The task is to find the share of S replaced by Te at which the maximum zone-centre vibration frequency of Ga2SeS (single layer) reaches 330.8 cm⁻¹, within 1.0 cm⁻¹. We answer it with PBEsol calculations in GPAW 26.7.0. Here the available settings are 0, 33.3, 66.7 and 100 %, and results exist for no others.

Starting at 100 %, the result is 296.9 cm⁻¹.

We started at one end of the available settings, and the value there is too low. Only the settings on the opposite side can help, so the next run uses 66.7 % and yields 331.0 cm⁻¹. This meets the target of 330.8 cm⁻¹ within the tolerance, which ends the search.